# Adjusting number of layers to reach a target minimum direct gap in CaCl2 (R-3m)

We want the number of layers at which CaCl2 (R-3m) has a minimum direct gap of 5.787 eV, with a tolerance of 0.020 eV. Each run is a rev-vdW-DF2 calculation in VASP 6.6.1. The available settings are 1, 2, 3 and 5 layers. Values between them cannot be run.

We start at 3 layers. The result is 5.640 eV. The result is too low, and one point does not give a direction. A second run at 1 layer gives 6.001 eV. Between 1 layer and 3 layers the result passes the target. The run at 2 layers, inside this range, gives 5.793 eV. This result is within the tolerance, and the search ends after three runs.